At what biaxial strain in its plane is the maximum zone-centre phonon frequency without LO shift of HgPbSe2 (single layer) 160.22 cm⁻¹, to within 0.80 cm⁻¹? We find out with r2SCAN calculations in VASP 6.6.1. Runs are possible only at -1.5, -0.75, 0, +0.75 and +1.5 %.

Starting at 0 %, the calculation returns 164.14 cm⁻¹.

This exceeds the target, but one result cannot say which way to move. A second run at +0.75 % gives 160.48 cm⁻¹. This lies within the tolerance, so the search ends after two runs.